### Screening crystals that contain mercury by volume per atom

Here the target is a volume per atom of 11.607 Å³, within 0.700 Å³. There are 13 crystals that contain mercury to choose from. We work through them one at a time with revTPSS in VASP 6.6.1. The mean atomic mass is already known for every candidate. It is listed below.

```
candidate           mean atomic mass (u)
Ag2HgBi (F-43m)                   156.33
CdHgTeSe (Pmm2)                   129.89
Hg2TeSe (P3m1)                    151.94
Zn2CdHg2S5 (Imm2)                  80.47
HgPb (WC type)                    203.89
Ag2HgGe (F-43m)                   122.24
MgZn2Hg2S5 (Imm2)                  71.65
Ag2HgSi (F-43m)                   111.10
HgTe (zinc blende)                164.09
HgAs2O6 (P-31m)                    49.60
HgPbTeSe (Pmm2)                   153.59
HgSb (Pbca)                       161.18
CdHg3Te4 (P-43m)                  153.07
```

For crystals that contain mercury, earlier results link mean atomic mass and volume per atom. Where the mean atomic mass is higher, the volume per atom is mostly larger too. That steers the search. Ag2HgBi comes first. Its volume per atom is 21.576 Å³. A lower mean atomic mass should bring the value down. So we try Ag2HgSi, at 111.10 u. The result is 17.836 Å³. The result is above the target. We move to Zn2CdHg2S5, with a lower mean atomic mass of 80.47 u. Its result is 23.298 Å³. Zn2CdHg2S5 does not follow the rule of thumb. Its result is further from the target. Other things besides the mean atomic mass matter, so we press on. A lower mean atomic mass should bring the value down. So we try HgAs2O6, at 49.60 u. The result is 11.816 Å³. So this crystal is the one sought. We stop here.